Which of 13 crystals of space group P3m1 has a minimum direct gap of 0.424 eV, to within 0.090 eV? To answer this, candidates are calculated one after another with PBE in CP2K 2026.2. The calculations were performed on structures that had been relaxed with PBEsol beforehand. Known values of the mean atomic mass are listed for each candidate in the table below.

```
candidate	mean atomic mass (u)
Cd6Te5Se	116.0
SiGeSn2O8	38.8
Mg3Sn3SeS5	55.7
ScGaN2	35.7
Mg4TeSeS2	46.0
Ge3SnC4	48.1
AlBP2	24.9
Ti2SiPbO8	38.3
Si4SnC5	29.1
Pb3TeSeS	143.4
Y3ScGa4In4N12	50.7
YAl5N6	25.7
LaY3O6	50.2
```

Since earlier results for crystals of space group P3m1 show a smaller minimum direct gap mostly where the mean atomic mass is higher, the candidates are chosen with this in view.

The first candidate is LaY3O6, with a calculated minimum direct gap of 4.373 eV.

As the result exceeds the target, the next candidate should have a higher mean atomic mass. Pb3TeSeS, at 143.4 u, is chosen and yields 0.446 eV.

Accordingly, this is the crystal sought, and the search is concluded.